**A computational search of crystals that contain tellurium for a specified volume per atom**

This search targets a volume per atom of 31.93 Å³, within 0.80 Å³, among 11 crystals that contain tellurium. Each candidate is calculated separately with SevenNet-l3i5 in SevenNet. The table lists each candidate with its known mean atomic mass.

```
candidate     structure  mean atomic mass (u)
Ca2FeTeO6         Fm-3m                    36
Zn2TeSe            P3m1                    84
MgTe          rock salt                    76
MgPb4Te2Se3          Cm                   135
Nb3Te4           P6_3/m                   113
Sr2FeTeO6         Fm-3m                    45
Zn2Cd2TeS3         Pmmm                    72
Cd4Te2SeS          P3m1                   102
Ba2Hf2Te3Se3      P-6m2                   125
Mn3ZnCd2Te6        P312                   102
Mg3Te2S            P3m1                    60
```

Guided by earlier results for crystals that contain tellurium, in which the volume per atom is mostly larger where the mean atomic mass is higher, the search proceeds accordingly.

1. For Zn2Cd2TeS3, the first candidate, the volume per atom comes out as 21.10 Å³.
2. The value is too low. Next comes Ba2Hf2Te3Se3, with a higher mean atomic mass of 125 u, giving 32.43 Å³.

The search concludes with this crystal, which matches the target.